Among 11 films with (111) faces, one with a surface energy of 0.951 J/m² within 0.070 J/m² is sought. PET-OMat-S calculations in UPET 0.3.1, one candidate at a time. Earlier calculations give the mean nearest-neighbour distance of each candidate:

\begin{tabular}{lrrr}
\hline
candidate & crystal structure & film & mean nearest-neighbour distance (Å) \\
\hline
Mg2Sn(111) & antifluorite & 7.9 Å & 2.887 \\
MnNi3(111) & Cu3Au type & 8.1 Å & 2.487 \\
Mo(111) & bcc & 7.3 Å & 2.577 \\
Ti(111) & fcc & 14.2 Å & 2.841 \\
TiZn3(111) & Cu3Au type & 6.7 Å & 2.706 \\
Co3Ag(111) & Cu3Au type & 8.5 Å & 2.470 \\
FePt3(111) & Cu3Au type & 4.5 Å & 2.639 \\
FeNi3(111) & Cu3Au type & 8.2 Å & 2.455 \\
YPb3(111) & Cu3Au type & 17.0 Å & 3.286 \\
CuAu3(111) & Cu3Au type & 4.6 Å & 2.741 \\
CeAl3(111) & Cu3Au type & 19.9 Å & 2.990 \\
\hline
\end{tabular}

Previous results for films with (111) faces mostly pair a larger mean nearest-neighbour distance with a lower surface energy, and candidates are chosen accordingly.

The first candidate, YPb3(111), gives 0.342 J/m².

Since the result falls short, the next pick has a smaller mean nearest-neighbour distance: CeAl3(111) at 2.990 Å, yielding 0.957 J/m².

Match found after two runs: this crystal meets 0.951 J/m² within tolerance.